# Mean nearest-neighbour distance of GePbC2 (P-4m2) as a function of strain along [110] under uniaxial stress

The task: find the strain along [110] under uniaxial stress at which the mean nearest-neighbour distance of GePbC2 (P-4m2) comes to 2.0803 Å, within 0.0007 Å. The runs use PBEsol in Quantum ESPRESSO. For this search, the available settings are -2, -1, 0, +1 and +2 %. Values in between cannot be calculated.

Run one is at 0 %. It yields 2.0754 Å. We know that stretching a crystal usually moves its atoms apart. The current value is too low. This points to +1 % as the next setting. The result is 2.0787 Å.

The change helped, but the target is not reached yet. Next is +2 %, further along. It gives 2.0821 Å. The search ends without a match. Settings +1 % and +2 % are neighbours, and 2.0803 Å falls between their results. Both miss the tolerance. Of the two, +1 % comes closest at 2.0787 Å. Linear interpolation puts the target near +1.5 %.